Among 12 crystals of space group Cmmm, one with a Debye temperature of 547.6 K, within 10.0 K, was sought. Candidates were calculated one after another with MACE-MPA-0, using MACE.

Below, the already known mean atomic mass is listed for every candidate.

```
candidate  mean atomic mass (u)
YCoNi4                     63.8
GeSn3O8                    46.4
ScAsO4                     30.6
LiTa2AgS6                  66.9
ZrHf3O8                    62.9
LuNbO4                     55.3
ScPO4                      23.3
Fe5Ni                      56.3
ScSbO4                     38.5
Ti3NbN4                    36.6
MoTe2O9                    41.3
Re2MoO9                    51.0
```

In earlier results for crystals of space group Cmmm, those with a higher mean atomic mass tended to have a lower Debye temperature. Candidates were chosen with this in mind.

MoTe2O9 was calculated first. Its Debye temperature was 597.2 K. Too high. The search moved to a higher mean atomic mass and chose GeSn3O8, at 46.4 u, which gave 552.3 K. This was the crystal sought, and the search ended after two runs.